# Screening of crystals that contain mercury for a target mean nearest-neighbour distance

Which of 10 crystals that contain mercury has a mean nearest-neighbour distance of 2.641 Å within 0.020 Å? To answer this, candidates were calculated one after another using r2SCAN as implemented in the unnamed code. Known values of mean atomic mass for the candidates are collected in the table below.

| candidate | mean atomic mass (u) |
|---|---|
| In2HgS4 (P-42m) | 79.8 |
| Mg2CuHg3O6 (C2/m) | 67.5 |
| Mg2CdHg2Te5 (Imm2) | 120.0 |
| ZnCd3HgTe5 (Cm) | 124.1 |
| MgZn4HgSe2S4 (Cm) | 64.4 |
| Al3Hg (P-6m2) | 70.4 |
| Hg5Se4S (R3m) | 135.1 |
| GaHgTeSe (P4/mmm) | 119.2 |
| CdHgTeS (R3m) | 118.2 |
| Hg2PbSe2S (P-3m1) | 133.1 |

For crystals that contain mercury, earlier calculations indicate that the mean nearest-neighbour distance is mostly larger where the mean atomic mass is higher. This relation informed the order in which candidates were examined.

Starting with In2HgS4, the calculated mean nearest-neighbour distance is 2.496 Å. As the result falls short of the target, we turned to CdHgTeS, whose mean atomic mass is higher (118.2 u). The calculated value is 2.623 Å. This crystal meets the requirement, and no further candidates were examined.